The question is which pressure gives AlGaSbAs (P3m1) a mean nearest-neighbour distance of 2.497 Å, within 0.001 Å. Runs at several settings with PBEsol in GPAW answer it. For reference, the available settings are 0, 0.5, 1 and 1.5 GPa, and no others.

The first run, at 0 GPa, gives 2.516 Å. The value so far is too high. Since pressure usually brings the atoms closer together, the next run moves to 0.5 GPa, which gives 2.509 Å.

A straight line through the last two runs reaches the target at about 1.36 GPa. The nearest available setting is 1.5 GPa, which gives 2.497 Å. This lies within the tolerance, so the search ends after three runs.